The following runs, performed with PBE in VASP, seek the strain along [001] under uniaxial stress that brings the volume per atom of HfTi3Si3Ge (Pm) to 15.770 Å³, with a tolerance of 0.010 Å³. Calculations are available only at the following settings: -1, 0, +1 and +2 %.

The search begins at 0 %, where the result is 15.838 Å³. So far the result is too high. It is known that stretching a crystal usually gives it more volume. The search therefore moves to -1 %, which yields 15.770 Å³. The deviation from the target is within the tolerance, and the search stops here.